Calculations with PBE in GPAW are used to identify which of 8 films with (100) faces that contain oxygen reaches an electron affinity of 2.510 eV, within 0.070 eV. The candidates are treated one at a time.

The following table gives the mean nearest-neighbour distance for every candidate, taken from earlier calculations.

```
candidate       crystal structure    film  mean nearest-neighbour distance (Å)
CaLaAlO4(100)                I4mm   5.6 Å                                2.026
ZrGeO4(100)                 I-4m2   5.8 Å                                1.880
Sr2HfSnO6(100)               I4/m   8.7 Å                                2.126
Na2HgO2(100)               I4/mmm   6.9 Å                                2.073
CaPbO2(100)                  Pmma   9.8 Å                                2.308
TiO2(100)                  rutile  11.6 Å                                1.889
ZnSO4(100)                    I-4   5.0 Å                                1.557
Mg2Ti3O8(100)                C2/m   4.9 Å                                1.912
```

In films with (100) faces that contain oxygen, as earlier calculations show, a larger mean nearest-neighbour distance mostly coincides with a smaller electron affinity. The search takes this tendency as its guide.

Calculated first, CaLaAlO4(100) has an electron affinity of 1.915 eV.

With the value below the target, Mg2Ti3O8(100) is chosen for its smaller mean nearest-neighbour distance of 1.912 Å. Its result is 2.554 eV.

At 2.554 eV, the value for Mg2Ti3O8(100) satisfies the requirement, after two runs in all.